## Band gap of GaInP2 (P3m1) as a function of pressure

For GaInP2 (P3m1), the pressure is to be found at which the band gap equals 1.507 eV to within 0.005 eV. The question is answered by calculations with HSE06@PBE, using GPAW. The structures used here were obtained beforehand by relaxation with PBEsol. No settings other than 0, 0.5, 1 and 1.5 GPa were considered in the calculations.

At 1 GPa, the first run yields 1.472 eV.
The result lies below the target. To find the direction, a second run is performed at 0.5 GPa, which yields 1.438 eV.
The target is estimated at about 1.51 GPa by a straight line through the two latest runs. The nearest setting that can be used is 1.5 GPa, and it gives 1.504 eV.
The target 1.507 eV is thereby reached within the tolerance, and no further runs were made.